Matching a target elastic constant C11 within crystals of space group I-4m2

Among 11 crystals of space group I-4m2 we look for a crystal whose elastic constant C11 is 181.4 GPa to within 10.0 GPa. Each candidate is calculated separately with PET-OMat-S, using UPET 0.3.1.

The table below gives the volume per atom of every candidate, taken from earlier calculations.

| candidate | volume per atom (Å³) |
|---|---|
| NbSi2C3 | 11.787 |
| Y2MoGeS8 | 25.288 |
| In2TlP3 | 27.134 |
| BaNiCuAs2 | 20.733 |
| Al2InAsP2 | 23.455 |
| MgZn2Hg2Te5 | 33.393 |
| Al3Sb2P | 26.780 |
| KMnIrAs2 | 21.645 |
| Ga2InBi3 | 35.986 |
| ZrSi2C3 | 12.380 |
| MgHg4S5 | 26.133 |

For crystals of space group I-4m2, earlier results suggest that a larger volume per atom usually comes with a lower elastic constant C11, so the choice follows that trend. The calculation for MgZn2Hg2Te5, the first candidate, gives an elastic constant C11 of 60.7 GPa. Since the value falls short of the target, we turn to a crystal with a smaller volume per atom, Y2MoGeS8 (25.288 Å³). Its result is 81.1 GPa. The last value is too low. Choosing a smaller volume per atom leads to BaNiCuAs2, with a volume per atom of 20.733 Å³, which gives 110.2 GPa. The result is below the target. The next candidate should have a smaller volume per atom, and ZrSi2C3 (volume per atom 12.380 Å³) gives 355.9 GPa. In all, four runs were made, with 181.4 GPa as the aim. The results and the guiding rule narrow the volume per atom of the wanted crystal to the range from 12.380 Å³ to 20.733 Å³. No candidate still untried lies in this range, so the search closes without a match. The best result was BaNiCuAs2's, at 110.2 GPa.